We searched among 12 crystals of four elements for one with a bulk modulus of 146 GPa, within 7 GPa, calculating the bulk modulus of one candidate at a time with SevenNet-0+D3(BJ) in SevenNet. Earlier calculations had given the mean nearest-neighbour distance for every candidate. These values are collected in the following table.

| candidate | mean nearest-neighbour distance (Å) |
|---|---|
| Ba3HfSn2O9 (P4/mmm) | 2.2525 |
| Cs3Na3Br2O2 (Fmmm) | 2.7490 |
| MgCdH4O4 (C2/m) | 1.2187 |
| Ga4TeSeS2 (R3m) | 2.4354 |
| ScGaIn2O6 (R-3) | 2.0417 |
| Al3GaB2P6 (Pm) | 2.1398 |
| HfSi2GeO8 (Cmm2) | 1.8301 |
| CuBSeS (P-4) | 2.0634 |
| LaGd3Pt4Bi4 (P-43m) | 2.8993 |
| MgZnGa4O8 (F-43m) | 1.9895 |
| Zr2HfSiO8 (C2/m) | 1.9238 |
| ZnGaTlO4 (R3m) | 2.0220 |

Among crystals of four elements, earlier results showed that the bulk modulus was mostly lower where the mean nearest-neighbour distance was larger. The search followed this trend. For the first candidate, Zr2HfSiO8, the calculation gave 205 GPa. Being too high, the result led to the choice of Ba3HfSn2O9, a crystal with a larger mean nearest-neighbour distance of 2.2525 Å, which yielded 149 GPa. This crystal met the target within the tolerance, and the search ended after two runs.